### Search over biaxial strain in the (001) plane for the Fermi velocity of Ga2PN (P4/mmm)

The question is which biaxial strain in the (001) plane brings the Fermi velocity of Ga2PN (P4/mmm) to 5.03 ×10⁵ m/s, within 0.04 ×10⁵ m/s. It is answered with PBEsol in the unnamed plane-wave code. Values are available at -2.4, -1.2, 0, +1.2 and +2.4 %. Other settings have no entries.

We start at -2.4 %. This gives 5.74 ×10⁵ m/s.

The first run used a setting at one end of the range. Its result was too high. Only settings on one side are left. The next run uses 0 % and gives 5.45 ×10⁵ m/s.

Drawing a straight line through the last two results puts the target near +3.5 %. The closest setting we can use is +2.4 %. The result is 5.03 ×10⁵ m/s.

This matches the target of 5.03 ×10⁵ m/s within the tolerance. The search stops after three runs.